## Adjusting biaxial strain in the (001) plane to reach a chosen mean nearest-neighbour distance in AlGa2N3 (Cc)

The aim of this search is to find the biaxial strain in the (001) plane at which the mean nearest-neighbour distance of AlGa2N3 (Cc) reaches 1.9034 Å, within 0.0030 Å. Each setting is checked by a calculation with PET-MAD-S 1.6 in UPET 0.3.1. Runs are possible only at the following settings: -3, -2, -1 and 0 %.

The initial run is made at 0 % and returns 1.9084 Å.

The value obtained so far is too high. Because stretching a crystal usually moves its atoms apart, the search moves to -1 %, which gives 1.8957 Å.

The settings -1 % and 0 % are neighbours among those available, and the target of 1.9034 Å lies between their results, yet neither result falls within the tolerance. The closest is 0 %, with 1.9084 Å. A straight line between the two results reaches the target at about -0.4 %.